Among 12 crystals of space group Cmc2_1, I look for one with a refractive index of 2.18, within 0.03, calculating one candidate at a time with PBEsol in VASP. The table below lists the minimum direct gap of each candidate from earlier calculations.

| candidate | minimum direct gap (eV) |
|---|---|
| Li2SiO3 | 5.46 |
| Si2As2O | 1.21 |
| NaSi2N3 | 4.30 |
| K2S3 | 1.33 |
| Mg2CdSeS2 | 2.28 |
| Cu2SiO3 | 1.50 |
| Mg3Se2S | 2.73 |
| AlB2N3 | 4.76 |
| RbKS3 | 1.39 |
| Na2SiO3 | 4.19 |
| Li2GeO3 | 3.76 |
| Ti2N2O | 2.16 |

Earlier results for crystals of space group Cmc2_1 show that those with a larger minimum direct gap mostly have a lower refractive index, and I use that to guide the choice.

The first candidate is Si2As2O, with a refractive index of 3.04. The value is too high. Next is AlB2N3, with a larger minimum direct gap of 4.76 eV, and it gives 2.18. That is within the tolerance, so this is the crystal the search was for.